The question is which pressure gives LiGaTe2 (I-42d) a Poisson's ratio of 0.316, within a tolerance of 0.002. Each step is a calculation with PBEsol, carried out in VASP. Because runs can only be performed at 0, 0.5, 1 and 2 GPa, the question comes down to choosing among these settings.

Starting at 2 GPa, the calculation returns 0.357. The search began at the edge of the range, where the result turned out too high. That narrowed the options to settings on one side only, and the following run, with 0.5 GPa, gives 0.328. On a linear estimate, the target lies at about -0.12 GPa. The nearest setting that can be used is 0 GPa, and it gives 0.316. The result of 0.316 at 0 GPa lies within the tolerance, so the search stops here.